The task is to find, among 11 crystals that contain fluorine, a crystal with a minimum direct gap of 2.7 eV, to within 0.2 eV, calculating one candidate at a time with PBEsol in VASP. The crystal structures were relaxed beforehand with PBE, and these calculations start from those structures. We already know the mean atomic mass of all the candidates:

| candidate | structure | mean atomic mass (u) |
|---|---|---|
| BaSnO2F2 | R3m | 54.3 |
| CaHF | half-Heusler | 20.0 |
| Tl3BiF6 | Fm-3m | 93.6 |
| BaPbCl2F2 | R-3m | 75.6 |
| Sr3CdF8 | Pm-3m | 43.9 |
| BaPdF4 | I4/mcm | 53.3 |
| SrMgF4 | P4/mmm | 31.3 |
| Cs2Au2Br5F | Fmm2 | 107.8 |
| Na2BrF | Pmmn | 36.2 |
| Sr3HfF10 | Pmmm | 45.1 |
| CaHfO2F2 | R3m | 48.1 |

For crystals that contain fluorine, earlier results show that the mean atomic mass and the minimum direct gap mostly move in opposite directions, with a higher mean atomic mass going along with a smaller minimum direct gap, and that guides the search.

First up is Sr3HfF10, which gives 5.1 eV. The result is too high, so a crystal with a higher mean atomic mass comes next: BaPbCl2F2, with a mean atomic mass of 75.6 u. It gives 3.5 eV. Drawing a straight line through the last two points, the target should sit near a mean atomic mass of 90.8 u. The closest remaining candidate is Tl3BiF6, at 93.6 u, which gives 2.7 eV. So this is the crystal we were looking for.